## Selecting one of the crystals that contain scandium by its effective electron mass

Goal: among 13 crystals that contain scandium, find one with an effective electron mass of 0.316 mₑ within 0.030 mₑ. The effective electron mass is computed with PBE in VASP 6.6.1 for one candidate after another.

For each candidate, the band gap is known from earlier calculations:

```
candidate      structure  band gap (eV)
ScCuS2             I-42d          1.151
YSc2In2N5           Cmcm          0.820
ScAlInN3           P-3m1          0.991
Ba2ScTaO6           Amm2          1.587
KScZn2F8              Cm          4.161
Sc2GeSnO7             Cm          3.377
ScBiSb2Te4Se2         Pm          0.744
Sc2HgS4            P-42m          1.388
Sc2Sn2Te5             Cm          0.525
ScNb2AlO8             Cm          3.287
ScBBi2O6              R3          2.985
YSc2InN4            P4mm          0.431
Sc8AlInN10           P-1          0.506
```

I picked the candidate using earlier results for crystals that contain scandium, where the effective electron mass is mostly larger when the band gap is larger.

1. For Ba2ScTaO6, the first candidate, I get 0.749 mₑ.
2. Above the target, so next comes YSc2InN4, whose band gap is smaller at 0.431 eV. It gives 0.269 mₑ.
3. The straight line through the last two results meets the target near a band gap of 0.544 eV, so I ran Sc2Sn2Te5, whose band gap of 0.525 eV is the closest left. It gives 0.779 mₑ.
4. Since the result is above the target, I picked a crystal with a smaller band gap: Sc8AlInN10, at 0.506 eV. It gives 0.329 mₑ.

That matches the target of 0.316 mₑ, and the search ends after four runs.